## Matching a required band gap within crystals that contain scandium

Among 11 crystals that contain scandium, which one has a band gap of 2.731 eV to within 0.200 eV? I find out by calculating candidates one by one with PBE, in GPAW 26.7.0. Before these calculations I relaxed the crystal structures with a different method, PBEsol.

I list the candidates with their mean atomic mass, which is known in advance.

| candidate | structure | mean atomic mass (u) |
|---|---|---|
| Y3ScSi6N8O6 | Cm | 28.7 |
| Sc2AlN3 | I4/mmm | 26.5 |
| Sc3AlIn2N6 | P3m1 | 39.6 |
| ScAl2GaN4 | P3m1 | 28.1 |
| Sc2TeSe | R-3m | 74.1 |
| ScAlN2 | C2/m | 25.0 |
| ScAl2GaO6 | R32 | 26.5 |
| ScPO4 | I4_1/amd | 23.3 |
| ScZnAu | Cmcm | 102.4 |
| Sc2Hf2CuAg3 | I4mm | 104.3 |
| Sc2CuGeN4 | P-6m2 | 35.3 |

The choice is guided by a trend seen earlier for crystals that contain scandium. Where the mean atomic mass is higher, the band gap is mostly smaller. I start with ScAl2GaN4 and obtain 3.038 eV. Since the result lies above the target, I choose a candidate with a higher mean atomic mass. It is Y3ScSi6N8O6 (28.7 u), and the result is 2.676 eV. This crystal fits 2.731 eV, and it ends the search after two runs.